This search covers 12 crystals that contain antimony. The aim is a Young's modulus of 77 GPa, with a tolerance of 2 GPa, and the Young's modulus is computed with PBEsol in SIESTA for one candidate at a time.

For each candidate, the volume per atom is known from previous calculations, as listed below.

| candidate | volume per atom (Å³) |
|---|---|
| Al4SbAs3 (P-43m) | 24.67 |
| Li4Zn4Sb3P (P-43m) | 19.36 |
| In4Sb3P (P-43m) | 32.48 |
| NaSbTeSe (P2/m) | 28.70 |
| Al3SbP2 (P3m1) | 23.49 |
| Al3SbAsP (P3m1) | 24.37 |
| AlGa2Sb3 (Imm2) | 29.17 |
| Ga2SbP (P3m1) | 24.69 |
| AlGa2SbP2 (P3m1) | 23.21 |
| YPtSb (half-Heusler) | 23.25 |
| Sr6BiSbN2 (Fm-3m) | 27.38 |
| AlGa2Sb3 (I-4m2) | 29.27 |

Among crystals that contain antimony, a larger volume per atom has mostly gone together with a lower Young's modulus in earlier results. That trend helps decide which candidate to try next.

1. The first candidate is Sr6BiSbN2, and its Young's modulus comes out as 98 GPa.
2. Too high. We therefore moved to a larger volume per atom and took AlGa2Sb3 (I-4m2), with 29.27 Å³. It yields 77 GPa.

This crystal is the one we were looking for, so the search stops here.